This search looks for the biaxial strain in the (0001) plane that brings the density of W5MoN6 (P-6m2) to 14.486 g/cm³, with a tolerance of 0.010 g/cm³, using PET-OMat-S calculations run in UPET. Only the settings 0, +0.5, +1 and +1.5 % were available for the runs.

At +1 %, the starting point, the result is 14.564 g/cm³. With the value too high, the choice of the next setting follows from the fact that stretching a crystal usually lowers its density. Accordingly, +1.5 % is tried next, and it yields 14.492 g/cm³. This is within the tolerance, so +1.5 % is the answer, with a value of 14.492 g/cm³.